### Searching crystals of space group R3m for a given minimum direct gap

Which of these 11 crystals of space group R3m has a minimum direct gap of 0.8 eV, within 0.1 eV? The minimum direct gap is calculated with PBEsol in VASP, one candidate at a time.

Each candidate's mean atomic mass is already available, as listed here.

```
candidate        mean atomic mass (u)
InGe3H3O6                       33.21
ZnAl4As4S                       50.51
Cs3RbLi2In2Cl12                 57.66
TiCdAs2                         77.53
Al5As4P                         46.56
ScCdPS                          55.10
MgZn4S5                         44.61
Zn2CdHgTe4                     119.27
CsYBr2Cl2                       75.42
MgHgTe2                        120.02
GePbSeS                         97.72
```

Among crystals of space group R3m, a higher mean atomic mass has mostly gone with a smaller minimum direct gap in earlier results. That is a useful guide for picking the next candidate.

A first calculation for CsYBr2Cl2 yields a minimum direct gap of 4.1 eV. That is above the target. Next comes MgHgTe2, with a higher mean atomic mass of 120.02 u, and it gives 0.2 eV. A linear estimate from the last two results points to a mean atomic mass of about 113.16 u. Zn2CdHgTe4, at 119.27 u, is the nearest of those left, and its result is 0.2 eV. Since the result is below the target, a crystal with a lower mean atomic mass comes next. GePbSeS, at 97.72 u, gives 0.2 eV. To bring the value up, a crystal with a lower mean atomic mass is needed. TiCdAs2, with a mean atomic mass of 77.53 u, gives 0.8 eV. That matches 0.8 eV within the tolerance, so this crystal is the one sought, found after five runs.